For ScAlN2 (P-4m2), the biaxial strain in the (100) plane is sought at which the lattice thermal conductivity at 300 K comes to 81.54 W/(m K), with a tolerance of 0.60 W/(m K). Each run is a PBEsol calculation in VASP. Calculations are available only at -0.75, 0, +0.75 and +1.5 %.

A first calculation at +0.75 % yields 80.39 W/(m K).
A value below the target after one run leaves the direction open, so the next run is placed at +1.5 %. The result is 77.03 W/(m K).
This moved away from the target. The search therefore turns to the other side, at 0 %, which gives 83.24 W/(m K).
The search ends without a suitable setting. The target 81.54 W/(m K) lies between the results for the neighbouring settings 0 % and +0.75 %, but neither falls within the tolerance. The closest is +0.75 %, with 80.39 W/(m K), and a straight line between the two results reaches the target at about +0.45 %.